The elastic constant C33 of 10 crystals of space group P3m1 is to be calculated with PET-OMat-S in UPET, one candidate at a time, until one meets 143.23 GPa within 10.00 GPa.

Earlier calculations provide the volume per atom for every candidate, as summarised below.

```
candidate,volume per atom (Å³)
AlPbP,26.286
YInN2,17.168
Y2MgAu2Sn,23.908
Al3CoNiRu,12.409
Si12Sn3C,21.147
ScAl4BN6,10.544
Ga6PN5,13.007
Hg4Te2SeS,32.858
Mg3CdO4,13.367
Si5PbC6,11.682
```

Among crystals of space group P3m1, a larger volume per atom has mostly gone with a lower elastic constant C33 in earlier results, which helped direct the search. For the first candidate, Al3CoNiRu, the calculation gives 348.63 GPa. This is too high, so a crystal with a larger volume per atom comes next: Y2MgAu2Sn, whose volume per atom is 23.908 Å³. It gives 72.27 GPa. A straight line through the last two results puts the target at a volume per atom of about 20.955 Å³. Of the remaining candidates, Si12Sn3C comes closest (21.147 Å³), and it gives 167.55 GPa. After three runs, no untried candidate remains with a volume per atom between 21.147 Å³ and 23.908 Å³, which is the interval where the results and the guiding rule place the wanted crystal. Of the crystals computed, Si12Sn3C came closest, with 167.55 GPa.